The biaxial strain in the (001) plane that gives GeO2 (rutile) a chosen mean nearest-neighbour distance

At which biaxial strain in the (001) plane does the mean nearest-neighbour distance of GeO2 (rutile) reach 1.8928 Å? A deviation of 0.0005 Å is allowed. The runs use PBE in VASP. The settings at which a calculation may be performed are restricted to -1.5, 0, +1.5 and +3 %.

A first calculation at 0 % gives 1.9005 Å. The value is above the target. The direction is not yet known. A second run at +3 % gives 1.8930 Å. This is within the tolerance. The search ends here.